## Adjusting strain along [010] under uniaxial stress to reach a target volume per atom for Si2GeN4 (Cc)

The task is to find the strain along [010] under uniaxial stress at which Si2GeN4 (Cc) has a volume per atom of 10.30 Å³, to within 0.01 Å³. I use PBE in VASP for the runs. In this workflow I am limited to the settings -2.4, -1.6, -0.8 and 0 %.

My first run is at 0 % and gives 10.34 Å³.

The value so far is too high. Since stretching a crystal usually gives it more volume, I moved to −0.8 %, which gave 10.30 Å³.

This result is close enough to the target of 10.30 Å³, and I end the search after two runs.